Screening crystals of space group R-3m for a target shear modulus

Task: find which of 13 crystals of space group R-3m has a shear modulus of 24 GPa, within 4 GPa. Shear modulus is calculated one candidate at a time with MACE-MPA-0 in MACE.

The candidates and their volumes per atom, from earlier calculations:

| candidate | volume per atom (Å³) |
|---|---|
| TiTaAl3Co3 | 13.55 |
| In4AuPt | 23.69 |
| NiCu2Pt | 12.90 |
| Al2Ga3Co5 | 11.80 |
| Li2Pd3Se8S | 22.08 |
| Sn8Sb4Br3Cl | 31.74 |
| FeCoSi4 | 13.00 |
| La4HfTi3O14 | 13.40 |
| Ti2CO | 10.11 |
| AlInCu2O4 | 12.27 |
| YScIn2N4 | 13.06 |
| LiSbTe2 | 28.69 |
| ZrVN2 | 10.39 |

Among crystals of space group R-3m, a larger volume per atom has mostly gone with a lower shear modulus in earlier results. The search uses this to choose candidates. LiSbTe2 is calculated first and gives 17 GPa. To raise the value, In4AuPt (volume per atom 23.69 Å³, so smaller) is tried: 23 GPa. This is close enough to 24 GPa. The crystal sought has been found after two runs.